The band gap of Mg3Zn2S5 (Immm) should come to 1.191 eV, within 0.010 eV. The strain along [010] under uniaxial stress that achieves this is sought with PBEsol in VASP 6.6.1. Runs are possible only at -3, -2, -1 and 0 %.

Starting at −3 % yields 1.093 eV. Already at an end of the range, the first run gave a value that is too low. That leaves settings on one side only. Next is −1 %, which gives 1.216 eV. Results at −3 % and −1 % bracket the target. The next run is at −2 %, in between, giving 1.155 eV. The search ends without a match. Between the neighbouring settings −2 % and −1 % the target of 1.191 eV is crossed, yet both results miss the tolerance. −1 % comes closest, at 1.216 eV. Linear interpolation puts the target near −1.4 %.

Below, each run from the text above appears in sequence.

```
strain (%)  band gap (eV)
−3                  1.093
−1                  1.216
−2                  1.155
```